# On the choice of pressure that gives ZrO2 (P2_1/c) a desired lattice parameter a

We ask what pressure brings the lattice parameter a of ZrO2 (P2_1/c) to 4.96 Å, allowing a deviation of 0.01 Å. The answer is sought through calculations with PBEsol in VASP. The search is confined to the settings 0, 4, 8, 12 and 16 GPa, since these are the only ones at which a run can be made.

A first calculation at 0 GPa yields 5.13 Å. It is known that pressure usually shortens the lattice parameters. With the current value too high, this fixes the side on which the search must continue, and the run with 8 GPa returned 5.01 Å. The last two runs, joined by a straight line, suggest that the target is reached at about 11.3 GPa. We therefore take 12 GPa, the nearest setting, and obtain 4.96 Å. That is close enough to 4.96 Å, so no further run is needed.